### Selection of a crystal by minimum direct gap from films with (100) faces that contain nitrogen

Calculations with PBE in the unnamed code are made for one candidate at a time, to find which of 11 films with (100) faces that contain nitrogen has a minimum direct gap of 0.999 eV within 0.100 eV.

Earlier calculations give the following values of the mean nearest-neighbour distance for the candidates.

```
candidate        crystal structure    film  mean nearest-neighbour distance (Å)
Y2ScInN4(100)                I-4m2  12.0 Å                                 2.29
La4S3N2(100)                  Pnnm  13.6 Å                                 2.50
ZnSnN2(100)                 Pca2_1   8.9 Å                                 2.00
Sc3Al2N5(100)                 C2/m   3.5 Å                                 1.99
LiSiNO(100)                 Pca2_1   7.9 Å                                 1.70
Lu2Si3N4O3(100)            P-42_1m   3.8 Å                                 1.78
GaIn2As2N(100)                Imm2   7.8 Å                                 2.20
La4Se3N2(100)                 Pnnm  14.4 Å                                 2.55
Au4N3F3(100)                    C2   9.0 Å                                 1.98
Sc3GaN4(100)                I4/mmm   6.7 Å                                 2.17
SiGeN2O(100)                  P2_1   9.7 Å                                 1.69
```

The choice is guided by earlier results for films with (100) faces that contain nitrogen, in which those with a larger mean nearest-neighbour distance mostly have a smaller minimum direct gap.

The first candidate is LiSiNO(100), for which a minimum direct gap of 3.533 eV is obtained. As the value is too high, La4S3N2(100) is calculated next, its mean nearest-neighbour distance being larger at 2.50 Å. The result is 0.865 eV. Too low a value is obtained, so the search moves to a smaller mean nearest-neighbour distance. For GaIn2As2N(100), with 2.20 Å, the result is 0.724 eV. For GaIn2As2N(100), the value departs from the target against expectation. Evidently more than the mean nearest-neighbour distance matters, and further candidates are calculated. As the value is too low, Sc3GaN4(100) is calculated next, its mean nearest-neighbour distance being smaller at 2.17 Å. The result is 1.050 eV. The crystal sought is thus found after four runs.